Looking for the right density among crystals that contain sulfur

The task is to find, among 10 crystals that contain sulfur, a crystal whose density is 3.473 g/cm³ within 0.090 g/cm³. We use SevenNet-0 in SevenNet and calculate one candidate after the other.

We already know the mean atomic mass of all candidates. They are listed below.

```
candidate      structure  mean atomic mass (u)
Cd5Te4S              R3m                 110.5
Mg5ZnS6             C2/m                  31.6
SnSO5               Pnma                  33.0
Nb4S5O5              P-1                  43.7
CuSbSO               R3m                  58.3
CuAg2SeC3S2N3         Cm                  41.7
MgCu2SiSe2S2        Fmm2                  50.2
La2HfFeS6          Fm-3m                  70.5
Ge4SN4O               Cm                  39.5
MgZn3S4           Pmn2_1                  43.6
```

Among crystals that contain sulfur, earlier results show the density mostly rising with the mean atomic mass: a higher mean atomic mass usually means a higher density. This guides the search. First we calculate Ge4SN4O and obtain 4.365 g/cm³. The result is above the target. We therefore pick a crystal with a lower mean atomic mass, Mg5ZnS6 (31.6 u), and get 2.978 g/cm³. A linear estimate gives a mean atomic mass of about 34.4 u for the target. The nearest remaining candidate is SnSO5 (33.0 u), which gives 3.523 g/cm³. The result is within the tolerance, and this crystal is the one the search was after.